The task is to pick from 14 films that contain sulfur the one whose work function comes within 0.05 eV of 5.47 eV. Calculations with PBEsol in VASP 6.6.1 are run for one candidate at a time.

The mean nearest-neighbour distance of every candidate is already known from earlier calculations, and the values are collected in the following table.

```
candidate       crystal structure                   film  mean nearest-neighbour distance (Å)
VS(001)                      Pnma                  5.7 Å                               2.2906
NaCu4S4(11-20)              P-3m1                  5.6 Å                               2.2243
WSO(100)                     Cmmm                  6.9 Å                               2.0537
KCu3S2(100)                  C2/m                  6.6 Å                               2.3426
Ni2SeS(11-20)               P-6m2                  7.0 Å                               2.2246
Bi3Se2S(11-20)              P-3m1                  6.8 Å                               2.8386
Ru2SO3(100)                     –  9 Å, S at the surface                               1.9697
RuSbS(001)                 P2_1/c                  8.6 Å                               2.3559
TlNi2S2(101)               I4/mmm                  3.6 Å                               2.3053
NiSbS(001)                  P2_13                  8.8 Å                               2.3319
Cr2SO3(100)                     –  9 Å, S at the surface                               1.8906
CuAsS(001)                   Pnma                  5.4 Å                               2.1557
GaMo4S8(001)                F-43m                 14.5 Å                               2.3084
NiS(101)                 P4_2/mmc                  5.7 Å                               2.1238
```

For films that contain sulfur, earlier results indicate that mean nearest-neighbour distance and work function mostly run against each other. A larger mean nearest-neighbour distance tends to mean a smaller value of work function, and we let this steer the search.

For Cr2SO3(100), our first candidate, the result is 5.73 eV.

The value lies above the target, so the next candidate should have a larger mean nearest-neighbour distance. We take Ru2SO3(100), with 1.9697 Å, and obtain 5.45 eV.

We have therefore found the crystal we were looking for, after two runs in total.